We want to find the biaxial strain in the (001) plane that brings the density of AlGaIn2P4 (Cm) to 4.18 g/cm³, give or take 0.01 g/cm³, using r2SCAN in the unnamed code. Runs can be done at -3, -2, -1 and 0 %, but not at any setting in between or beyond.

Our starting point is 0 %, which gives 4.08 g/cm³.

So far the value is too low. Since stretching a crystal usually lowers its density, the next setting to try is -2 %, which gives 4.18 g/cm³. That meets the target of 4.18 g/cm³. The search is complete after two runs.